The question considered here is at which share of Pt replaced by Ni the Grüneisen parameter of TiPtGe (half-Heusler) reaches 1.588, to within 0.004. It is answered by calculations with PBEsol in VASP. The available settings are restricted to 0, 25, 50, 75 and 100 %, and no intermediate values can be computed.

The search begins at 100 %, where the value obtained is 1.498. A value that is too low at the extreme setting used first confines the search to one side. Accordingly, the next run is made at 75 % and gives 1.526.

On a linear estimate from the preceding two runs, the target should be met near 20 %. The next run is at 25 %, the nearest setting available, and gives 1.570. According to a straight line through the last two points, the target lies at about 5 %. Of the available settings, 0 % is nearest. It yields 1.586. The deviation from the target is within the tolerance, and the search ends here.